Screening of crystals of space group Cmmm for a target formation energy

Calculations with r2SCAN in VASP were performed for one candidate at a time, to identify which of 12 crystals of space group Cmmm has a formation energy of -0.969 eV/atom within 0.090 eV/atom. Earlier calculations give the following values of the volume per atom for the candidates.

\begin{tabular}{lr}
\hline
candidate & volume per atom (Å³) \\
\hline
W5Mo & 15.93 \\
Co3PtSi8 & 13.25 \\
Ba3Cu & 53.99 \\
NbW7 & 16.17 \\
HfWO4 & 11.92 \\
Al6CuPt3Rh2 & 13.77 \\
NbMo & 16.67 \\
K2PbPBr & 35.59 \\
SnSiO4 & 9.86 \\
Al4CoPtRu2 & 13.09 \\
WMo3 & 15.78 \\
AgW & 16.55 \\
\hline
\end{tabular}

Among crystals of space group Cmmm, a larger volume per atom has mostly gone with a higher formation energy in earlier results, and the selection was made accordingly.

1. The search starts with K2PbPBr, which gives -0.722 eV/atom.
2. Since the value exceeds the target, NbMo was taken next because of its smaller volume per atom of 16.67 Å³. The result is -0.085 eV/atom.
3. The result for NbMo moved away from the target, contrary to the rule of thumb, so the volume per atom alone does not determine the outcome. The search was continued. To lower the result, a candidate with a smaller volume per atom was selected: SnSiO4, with 9.86 Å³. It gives -2.267 eV/atom.
4. The linear estimate from the last two results is a volume per atom of about 13.91 Å³. The closest remaining candidate is Al6CuPt3Rh2, with 13.77 Å³, and it yields -0.949 eV/atom.

This crystal meets the criterion, and the search stops here.